I searched for the share of Si replaced by Sn that gives Si (diamond) a lattice parameter a of 5.4357 Å, accepting a deviation of 0.0600 Å. All runs used PBE with VASP 6.6.1. Runs are possible at 0, 37.5, 62.5, 75 and 100 % and at no other settings.

At 62.5 %, the calculation gives 6.2131 Å.

That is too high, and a single run does not show which way to go, so the next run was at 75 %. It gave 6.3585 Å.

Since the previous step went the wrong way, 37.5 % was tried next and gave 5.9115 Å.

Still short of the target, though moving the right way. A run further along, at 0 %, gave 5.4686 Å.

The search ends here, with 5.4686 Å at 0 %, after four runs.